# A search over the biaxial strain in the (0001) plane for a target mean nearest-neighbour distance of Pt3Se2S4 (P-3m1)

For Pt3Se2S4 (P-3m1), I determine with rVV10 calculations in the unnamed code the biaxial strain in the (0001) plane at which the mean nearest-neighbour distance comes to 2.487 Å within 0.002 Å. For this question I was limited to -1.5, 0, +1.5 and +3 %.

At +3 %, the first calculation yields 2.501 Å.

At this point my result was too high. It is known that stretching a crystal usually moves its atoms apart, so the next setting I chose was +1.5 %, and it yielded 2.486 Å.

This is close enough to 2.487 Å to meet the tolerance, and I stopped there.

An interpolation between the runs places exactly 2.487 Å near +1.60 %.